We run UPET 0.3.1 with PET-OMAD-S at several values of the biaxial strain in the (001) plane until the strain normal to the plane of MgZn2CdTe4 (Cm) lies within 0.2 % of -1.7 %. We restrict the calculations to the settings -1.5, -0.75, +0.75 and +1.5 %, since the setup admits no others.

We begin with a run at -0.75 %. It gives 0.8 %. The current value is too high. Since a crystal that is stretched in a plane usually gets thinner across it, the search moves to +1.5 %, which gives -1.6 %. The value falls within the tolerance. We stop the search.